Finding the pressure that gives Al4Ni (C2/m) a chosen lattice parameter a

The question is which pressure brings the lattice parameter a of Al4Ni (C2/m) to 8.846 Å, within 0.020 Å. Calculations with PBE in SIESTA 5.4.2 answer it. Runs are possible only at 0, 5, 10 and 15 GPa.

Run one is at 0 GPa. It gives 9.129 Å.

So far the result is too high. Since pressure usually shortens the lattice parameters, the next setting is 10 GPa. It gave 8.833 Å.

This is within the tolerance. The search ends.